Using the unnamed code with HSE06, we calculate the band gap of 11 crystals of space group P-4m2 that contain oxygen one at a time, until one reaches 1.440 eV within 0.200 eV. Before these calculations, the structures were relaxed with a different method, r2SCAN. We already know the mean atomic mass of each crystal, and the table gives these values.

\begin{tabular}{lr}
\hline
candidate & mean atomic mass (u) \\
\hline
CaZnO2 & 34.36 \\
LaNbO4 & 49.30 \\
In2O3 & 55.53 \\
ScNbO4 & 33.64 \\
Ti3GeO8 & 28.69 \\
TiGe3O8 & 32.81 \\
TiSi3O8 & 21.68 \\
MgZnO2 & 30.42 \\
YNbO4 & 40.97 \\
ZnCdO2 & 52.45 \\
LuNbO4 & 55.31 \\
\hline
\end{tabular}

Among crystals of space group P-4m2 that contain oxygen, a higher mean atomic mass has mostly gone together with a smaller band gap in earlier results. This helps us decide which candidate to try next.

We start the search with TiGe3O8 and obtain 5.564 eV.

That lies above the target, so we look for a higher mean atomic mass. The choice is In2O3, whose mean atomic mass is 55.53 u, and the result is 0.000 eV.

The last two results give a linear estimate. The target should lie at a mean atomic mass of about 49.65 u. Among those left, LaNbO4 is closest at 49.30 u. It yields 2.786 eV.

A linear estimate gives a mean atomic mass of about 52.31 u. Among the remaining candidates, ZnCdO2 comes closest at 52.45 u. It gives 1.456 eV.

The result lies within the tolerance, which makes this the crystal sought. No further candidates need to be checked.